## Selection of crystals that contain aluminium by transverse speed of sound

Calculations with PET-OMat-S in UPET 0.3.1 are used to search 11 crystals that contain aluminium for a transverse speed of sound of 3.028 km/s, within 0.080 km/s. One candidate is calculated at a time. The candidates and their volume per atom, as obtained in earlier calculations, are listed in the table below.

```
candidate	structure	volume per atom (Å³)
Y2AlInN4	P-4m2	15.23
Al4Co2CuRu	I4/mmm	12.49
Al3AuRu2	P4/mmm	14.36
Al2CuPt	P4mm	14.56
Al2Ga4Sb3P3	Pm	25.27
Sr4Al3GaSi4H4	P3m1	19.06
TiTaAlCo	Pmmm	14.90
Al3NiAgIr	P4mm	14.12
Al4Ni3Ru	P4/mmm	12.43
Al4NiAg3	R3	15.69
Sc2AlGa2N5	R3m	10.22
```

The selection relies on a trend seen in earlier results for crystals that contain aluminium: those with a larger volume per atom mostly have a lower transverse speed of sound.

The search begins with Al4Co2CuRu. Its transverse speed of sound is calculated as 3.689 km/s. Since the result exceeds the target, the next candidate should have a larger volume per atom. This is Y2AlInN4 (15.23 Å³), which gives 2.975 km/s. The search is therefore complete, with this crystal as the result after two runs.